Dependence of the bulk modulus of MgAl2O4 (spinel) on share of Al replaced by Ga, with a search for a set value

The question addressed here is at which share of Al replaced by Ga the bulk modulus of MgAl2O4 (spinel) equals 177.15 GPa to within 1.00 GPa. Calculations with SevenNet-l3i5 in SevenNet are used to answer it. The available runs are restricted to the settings 0, 25, 50, 75 and 100 %.

At 50 %, the first run yields 171.00 GPa. The value is too low, but one run alone does not indicate the direction of change, so a second run follows at 100 %, giving 160.92 GPa. A linear estimate from the last two runs places the target near 19 %. The closest setting available, 25 %, yields 177.01 GPa. The value is within the tolerance of the target, so the search stops here, after three runs in total.